Which of 13 crystals of space group C2/m has a density of 6.6 g/cm³, within 0.4 g/cm³? The density is calculated for one candidate at a time with r2SCAN in the unnamed plane-wave code. Each candidate's mean atomic mass is already known. The table below lists these values.

```
candidate   mean atomic mass (u)
HfTiMo2C4                     58
Mg4ZrHfO8                     35
Hf2Ta5N7                      97
Si2Ge                         43
KTl2Bi3S6                    106
Y6AlGaN8                      46
Sc6As2S                       50
Ni2Pt2W                      138
HfMoO5                        51
Sr4NbSbS8                     59
Ta2ZnCd3N6                    71
HfTi2                         91
Al5Cu3Ru2                     53
```

Earlier results for crystals of space group C2/m show that those with a higher mean atomic mass mostly have a higher density. The next candidate is chosen with this in mind. Starting with Hf2Ta5N7, the calculated density is 14.8 g/cm³. Since the value is too high, a candidate with a lower mean atomic mass is chosen next. This is Mg4ZrHfO8, whose mean atomic mass is 35 u, and its result is 5.0 g/cm³. By a straight line through the two latest results, the target lies near a mean atomic mass of 45 u. So next is Y6AlGaN8, at 46 u: 5.8 g/cm³. The last two results, joined by a straight line, meet the target at a mean atomic mass of about 57 u. Of the remaining crystals, HfTiMo2C4 (58 u) is closest. It gives 9.0 g/cm³. From the last two points, a straight line predicts a mean atomic mass of roughly 49 u. The nearest remaining crystal is Sc6As2S, with 50 u. It yields 4.1 g/cm³. The last two results, joined by a straight line, meet the target at a mean atomic mass of about 54 u. Of the remaining crystals, Al5Cu3Ru2 (53 u) is closest. It gives 6.7 g/cm³. With this result inside the tolerance, the crystal is identified, and the workflow stops after six runs.